Volume per atom of AlGa2InO6 (R3) as a function of biaxial strain in the (0001) plane

The question is at which biaxial strain in the (0001) plane the volume per atom of AlGa2InO6 (R3) comes to 10.45 Å³ to within 0.03 Å³. It is answered by calculations with PBEsol in VASP 6.6.1. The protocol allows calculations at -2.4, -1.2, 0, +1.2 and +2.4 % and at no intermediate or further settings.

Starting at +1.2 %, the calculation yields 10.31 Å³. At this stage the result is too low, and stretching a crystal usually gives it more volume. Setting +2.4 % is therefore run next. It gives 10.46 Å³. That lies within the tolerance, and no further runs are needed.